The share of Co replaced by Ir at which the formation energy of Co4C (Pm-3m) reaches 0.3844 eV/atom, within 0.0200 eV/atom, is sought by calculations with PBE in VASP 6.6.1. The available settings are limited to 0, 25, 50, 75 and 100 %.

A first run is made at 75 % and gives 0.4754 eV/atom. This is too high, and one run does not show which way to go, so a second run is made at 50 %. It gives 0.3746 eV/atom. The result is close enough to 0.3844 eV/atom, so the search is ended. In total, two runs were made. For exactly 0.3844 eV/atom, interpolation between the runs indicates a setting of about 52.4 %.